For InS (R-3m), I searched for the number of layers that sets its electron affinity to 4.652 eV, within 0.010 eV, using r2SCAN+D3(BJ)-ATM+SOC in the unnamed code. The settings available to me were limited to 1, 2, 3 and 4 layers.

I began with 2 layers, which gives 4.577 eV.

That is too low, and one run does not tell me which way to go, so I tried 4 layers next. It gives 4.688 eV.

The target lies between the results at 2 layers and 4 layers, so I tried 3 layers, which lies between them. It gives 4.649 eV.

This is within the tolerance, so the search is over.